### Tuning the ionisation energy of TlI (single layer) through the biaxial strain in its plane

The task is to find the biaxial strain in its plane at which TlI (single layer) has an ionisation energy of 5.20 eV, to within 0.03 eV, using calculations with PBEsol in GPAW 26.7.0. Keep in mind that runs are available only at 0, +1.5, +3 and +4.5 %, so the answer has to be one of these values.

As a starting point we take 0 %, and the result is 5.12 eV. Run one took an extreme setting and fell short. Settings on one side are all that is left. Trying +1.5 % gives 5.26 eV. Although the target of 5.20 eV lies between the results for 0 % and +1.5 %, which are neighbours among the available settings, neither result is close enough to count. The best we can report is +1.5 %, giving 5.26 eV. Interpolating linearly between the two results suggests that the target would be reached at about +0.9 %.